Goal: a lattice parameter c of 11.0027 Å for H5C9SClO (P-1), within 0.0090 Å, by choosing the pressure. Method: rVV10, run in the unnamed code. Only the settings 0, 0.5, 1 and 2 GPa are open to us.

The search starts at 0 GPa, which gives 11.1888 Å.
At this point the value is too high. A known fact helps here: pressure usually shortens the lattice parameters. It points the search toward 0.5 GPa. The value for 0.5 GPa is 11.1263 Å.
We moved in the right direction, but too little. The next setting, 1 GPa, goes further. The result is 11.0921 Å.
Fitting a straight line to the last two runs gives about 2.31 GPa. So the next run is at 2 GPa. It gives 11.0019 Å.
This falls within the tolerance. No further runs are needed.